For Cs3LuBr3Cl3 (R3m), I searched for the pressure that gives a minimum direct gap of 6.53 eV within 0.01 eV, using calculations with PBE0@PBE in GPAW 26.7.0. Before these calculations, I had relaxed the crystal structures with PBEsol. The settings available to me were 0, 0.5, 1 and 1.5 GPa, and no others.

I started at 0 GPa and got 6.34 eV. I began with the extreme setting, but the value it gave was too low. All remaining settings lay on one side of it. With 0.5 GPa I obtained 6.43 eV. The straight line through the two most recent points meets the target at about 1.06 GPa, so I chose 1 GPa as the nearest possible setting. This gave 6.47 eV. A linear estimate from the last two runs put the target at about 1.75 GPa. I could not use that value exactly, so I ran 1.5 GPa instead and obtained 6.53 eV. So the answer is 1.5 GPa, where the value is 6.53 eV. This took four runs.

For reference, the table gives each of these runs in the sequence I ran them.

```
pressure (GPa)  minimum direct gap (eV)
0                                  6.34
0.5                                6.43
1                                  6.47
1.5                                6.53
```